It is to be determined at which strain along [010] under uniaxial stress a volume per atom of 25.08 Å³ ± 0.03 Å³ is obtained for Ga5SbAs4 (Cm). GFN1-xTB calculations are run in tblite 0.8.0 for this. No settings other than 0, +1.5, +3 and +4.5 % are accessible for the runs.

A first run at 0 % gives 25.00 Å³. Because stretching a crystal usually gives it more volume, a value that is too low indicates on which side the next setting should lie. The setting +1.5 % was taken and yielded 25.17 Å³. The search ends without a setting inside the tolerance. Of the two neighbouring settings 0 % and +1.5 %, whose results enclose the target of 25.08 Å³, the closer one is 0 %, at 25.00 Å³. Linear interpolation between them places 25.08 Å³ at about +0.7 %.